The aim is to find which of 10 point defects in crystals that contain arsenic has a change in volume per atom of -2.7 %, within 0.1 %. The change in volume per atom is calculated for one candidate at a time with CHGNet 0.3.0+D3(BJ) in the chgnet package.

The table lists the distance to the site's neighbours of each candidate, taken from earlier calculations.

| candidate | crystal structure | defect | mean distance to neighbours (Å) |
|---|---|---|---|
| Al2GaAs3 | I-4m2 | 6.67% S | 2.407 |
| GaInAs2 | R3m | Sn-doped, cell of 28 atoms | 2.732 |
| Al2GaInSb2As2 | Pm | Cd-doped, +1.2% biaxial strain in the (001) plane, cell of 32 atoms | 2.741 |
| Ga5InAs6 | Cm | 10% Fe | 2.237 |
| In4AsP3 | P-43m | N-doped, cell of 32 atoms | 2.167 |
| In2AsP | P-4m2 | C-doped, cell of 32 atoms | 2.184 |
| Al2Ga4As3P3 | Cm | Si-doped, cell of 36 atoms | 2.405 |
| Al3AsP2 | P3m1 | Te-doped, cell of 54 atoms | 2.692 |
| Ga2SbAs | P-4m2 | P-doped, cell of 32 atoms | 2.364 |
| GaIn3As4 | P-43m | Fe-doped, cell of 32 atoms | 2.296 |

The choice is guided by earlier results for point defects in crystals that contain arsenic: a larger change in volume per atom is mostly found where the distance to the site's neighbours is larger.

For the first candidate, Si-doped Al2Ga4As3P3, the change in volume per atom comes out as 0.5 %. The result is too high, so the next candidate has a smaller distance to the site's neighbours: N-doped In4AsP3, at 2.167 Å. It gives -3.6 %. On a linear estimate, the target corresponds to a distance to the site's neighbours of about 2.219 Å. Among the candidates not yet tried, Ga5InAs6 with 10% Fe is closest with 2.237 Å. Its result is -0.9 %. Fitting a straight line to the last two points gives a target distance to the site's neighbours near 2.190 Å. C-doped In2AsP, with 2.184 Å, is the nearest candidate left and gives -2.7 %. With this result the target of -2.7 % is met, and the search stops after four runs.